## Target minimum direct gap for GeBiTe3 (P-31m): search over number of layers

The number of layers is sought at which GeBiTe3 (P-31m) has a minimum direct gap of 2.00 eV, to within 0.05 eV. The minimum direct gap is calculated with HSE06+D3(BJ) using the unnamed plane-wave code. Structural relaxation preceded these calculations and was carried out with r2SCAN+D3(BJ). Runs can be performed at 1, 2, 3 and 4 layers, and at no other setting.

The search starts at 2 layers, with a result of 1.43 eV. Being too low, and with the direction not yet known from one run, the result calls for a second run at 1 layer. This gives 2.03 eV. This lies within the tolerance of the target value, and the search ends here.